We want to know at which strain along [010] under uniaxial stress the density of SnPb4TeS4 (R3m) comes to 7.489 g/cm³, allowing 0.005 g/cm³ either way. PBEsol calculations in VASP 6.6.1 will tell us. The available runs cover 0, +1.5, +3 and +4.5 %, and no other settings.

We start at +3 % and get 7.420 g/cm³. At this point the result is too low, and stretching a crystal usually lowers its density. The search therefore continues with 0 %, which yields 7.491 g/cm³. The result is within the tolerance, and the search is finished after two runs.